At what strain along [1-100] under uniaxial stress does the density of Te (P3_121) reach 6.606 g/cm³, to within 0.006 g/cm³? This question is addressed here by calculations with PBEsol in GPAW 26.7.0. The set of settings at which calculations were possible is limited to -1.2, 0, +1.2 and +2.4 %.

The first calculation, at 0 %, gives 6.681 g/cm³. Given that the present result is too high, and given that stretching a crystal usually lowers its density, the appropriate next setting is +2.4 %. It gives 6.604 g/cm³.

This lies within the tolerance around the target of 6.606 g/cm³, and the search ends after two runs. An interpolation between the runs places the exact value of 6.606 g/cm³ at approximately +2.34 %.